Biaxial strain in the (001) plane needed for a chosen volume per atom in SiGe (Pmm2)

At which biaxial strain in the (001) plane does the volume per atom of SiGe (Pmm2) reach 21.683 Å³, within 0.030 Å³? Calculations with Tersoff in LAMMPS are used to find out. Runs can be done only at 0, +0.8, +1.6 and +2.4 %, and at no other settings.

First up is 0 %, giving 21.275 Å³. The value so far is too low. Since stretching a crystal usually gives it more volume, the next run uses +1.6 %, which gives 21.672 Å³. This is close enough to 21.683 Å³, and the search ends.